Among crystals that contain gallium, a crystal with the right Young's modulus

One of 10 crystals that contain gallium is wanted with a Young's modulus of 201.0 GPa, within 6.0 GPa. Candidates are calculated one at a time with PET-OMAD-S, using UPET.

Earlier calculations already provide the mean nearest-neighbour distance of each candidate, listed in the table below.

```
candidate             mean nearest-neighbour distance (Å)
Li2Ga2InAs (P3m1)                                   2.702
Al2GaInSb2As2 (Fmm2)                                2.544
Al4Ga3In3Sb10 (Pm)                                  2.679
GaBi (wurtzite)                                     2.737
AlGa2InAs4 (Cm)                                     2.470
Al5GaN6 (P4/mmm)                                    2.019
AlGa7As5P3 (Pm)                                     2.392
Al2Ga2Sb3P (P3m1)                                   2.537
AlGa2SbAs2 (Pmn2_1)                                 2.483
YGa2N3 (P-3m1)                                      2.199
```

Past results for crystals that contain gallium suggest that a larger mean nearest-neighbour distance mostly comes with a lower Young's modulus. The search leans on that tendency when picking candidates. The first candidate is AlGa2InAs4, and its Young's modulus comes out at 81.8 GPa. Being too low, the result points towards a smaller mean nearest-neighbour distance, so YGa2N3 is tried next. Its mean nearest-neighbour distance is 2.199 Å, and it yields 202.3 GPa. This is within the tolerance of the target value, so this crystal is the answer.